This search fixes the biaxial strain in the (001) plane for which Al2Au (antifluorite) reaches a mean nearest-neighbour distance of 2.581 Å, give or take 0.001 Å. Calculations: LDA, GPAW. The setup allows runs at -1, 0, +1 and +2 % and at no other settings.

Starting point +1 %. Result: 2.589 Å.
We know that stretching a crystal usually moves its atoms apart. With the value too high, the next setting is 0 %, and it returns 2.582 Å.
That lies close enough to 2.581 Å, and the search ends after two runs.